In-plane stress of LuRu3C (Pm-3m) as a function of biaxial strain in the (110) plane

The biaxial strain in the (110) plane is varied until the in-plane stress of LuRu3C (Pm-3m) equals −12.41 GPa to within 1.00 GPa. Each run is a calculation with r2SCAN in the unnamed code. Runs can be carried out at -2.4, -1.2, +1.2 and +2.4 % only.

The first run, at −1.2 %, gives −5.97 GPa. At this stage the result is too high. It is known that more stretching needs more tensile stress. The search therefore moves to −2.4 %, where the calculated value is −12.44 GPa. The result matches the target within the tolerance, and the workflow stops after two runs.